Target volume per atom for AlIn2N3 (Cmc2_1), varying the biaxial strain in the (100) plane

This search looks for the biaxial strain in the (100) plane that brings the volume per atom of AlIn2N3 (Cmc2_1) to 13.995 Å³, within 0.020 Å³, using PBEsol in VASP 6.6.1. We can run at 0, +0.75, +1.5 and +2.25 %, nothing in between.

Starting at +0.75 %: 13.738 Å³. Stretching a crystal usually gives it more volume. With the current value too low, that points to +1.5 %, which gives 13.868 Å³. By a straight line through the last two points, the target lies at about +2.23 %. The run at +2.25 %, the closest setting available, gives 14.004 Å³. Target reached within the tolerance after three runs, so no further runs are needed.

Table of these runs, chronological:

| strain (%) | volume per atom (Å³) |
|---|---|
| 0.75 | 13.738 |
| 1.5 | 13.868 |
| 2.25 | 14.004 |